Finding the biaxial strain in the (001) plane that gives Al2SnO5 (P-1) its target volume per atom

We want the biaxial strain in the (001) plane at which the volume per atom of Al2SnO5 (P-1) comes to 10.748 Å³, give or take 0.020 Å³. Calculations with SevenNet-l3i5 in SevenNet should tell us. The settings available for runs are -1.6, -0.8, 0, +0.8 and +1.6 %, and only those.

We start at 0 % and get 10.945 Å³.

So far the result is too high. We know that stretching a crystal usually gives it more volume, so that points to −1.6 % as the next setting. It gives 10.744 Å³. That is inside the tolerance, so the search stops here after two runs.